There are 12 crystals that contain molybdenum to choose from, and the one wanted has a formation energy of −1.97 eV/atom, to within 0.08 eV/atom. Its formation energy is found by calculations with r2SCAN in the unnamed code, done for one candidate after another. From previous calculations, the mean nearest-neighbour distance is known for all of the candidates. These values are collected in the table.

```
candidate  structure  mean nearest-neighbour distance (Å)
CrAlMoC       P6_3mc                                 2.17
HfMoO5          C2/m                                 1.87
MoO2        fluorite                                 2.13
W3MoO12         P4mm                                 1.81
TaW2MoC4        Pmm2                                 2.19
Al3Mo4        P6/mmm                                 2.55
VMoC            P3m1                                 2.05
Mo2P3          P-6m2                                 2.32
Al6CuRuMo       I4mm                                 2.52
TaWMoC3         P3m1                                 2.18
Ta5CoMo4      P4/mmm                                 2.75
Ta4WMo5       P4/mmm                                 2.77
```

Earlier results for crystals that contain molybdenum show that those with a larger mean nearest-neighbour distance mostly also have a higher formation energy. This was used to guide the choice of candidates.

The search starts with CrAlMoC, which gives −0.13 eV/atom. Since the result is above the target, a crystal with a smaller mean nearest-neighbour distance is chosen next. This is W3MoO12, whose mean nearest-neighbour distance is 1.81 Å, and it gives −2.24 eV/atom. A linear estimate points to a mean nearest-neighbour distance of about 1.86 Å. Among the remaining crystals, HfMoO5 is closest (1.87 Å). For it, −2.74 eV/atom is found. Against the rule of thumb, HfMoO5 gives a value further from the target. So the mean nearest-neighbour distance is only a rough guide, and more candidates are tried. Since the result is below the target, a crystal with a larger mean nearest-neighbour distance is chosen next. This is MoO2, whose mean nearest-neighbour distance is 2.13 Å, and it gives −1.98 eV/atom. This result is close enough to the target of −1.97 eV/atom, so the search ends with this crystal after four runs.